The question was at which thickness of a hydrogen-capped film with (11-20) faces the ionisation energy of SiGe3 (R3m) comes to 4.674 eV, within 0.010 eV. We answered it with PBE calculations in the unnamed plane-wave code. Only the settings 6, 8, 10 and 12 Å can be computed.

At 8 Å, the first calculation gave 4.528 eV. Since one run alone gives no direction and the value was too low, a second run followed at 12 Å. It yielded 4.409 eV. The last run moved away from the target, so we went to the opposite side, at 6 Å. This gave 4.675 eV. This meets the tolerance. In total, the search required three runs.

A complete record of the runs, in the order in which they were made, is given in the table below.

```
thickness (Å)	ionisation energy (eV)
8	4.528
12	4.409
6	4.675
```